Among 9 crystals of space group Cmcm, which one has a density of states near the Fermi level of 0.56 states/eV per atom, within 0.03 states/eV per atom? To answer this, we calculate the density of states near the Fermi level with AM05 in VASP 6.6.1, one candidate after another.

The table below gives the mean nearest-neighbour distance of each candidate, taken from earlier calculations.

| candidate | mean nearest-neighbour distance (Å) |
|---|---|
| Pd | 2.64 |
| Re3B | 2.22 |
| ThAl | 2.88 |
| TiCu2 | 2.55 |
| ThRh | 2.85 |
| Al2Ru | 2.57 |
| AlCu2 | 2.53 |
| NiCu2 | 2.46 |
| Cu2Pt | 2.58 |

Earlier results for crystals of space group Cmcm show a pattern. Those with a larger mean nearest-neighbour distance mostly have a higher density of states near the Fermi level. This guides the choice of candidates.

First, ThAl is calculated. Its density of states near the Fermi level is 1.02 states/eV per atom.

The value is too high. A smaller mean nearest-neighbour distance is called for, so Pd comes next (2.64 Å). The result is 1.64 states/eV per atom.

The rule of thumb fails for Pd. Its result lies further from the target. So the mean nearest-neighbour distance is only a partial guide, and the search continues. Since the value is above the target, we try Re3B, with a smaller mean nearest-neighbour distance of 2.22 Å. This gives 0.55 states/eV per atom.

The result matches the target of 0.56 states/eV per atom. This crystal is the one sought.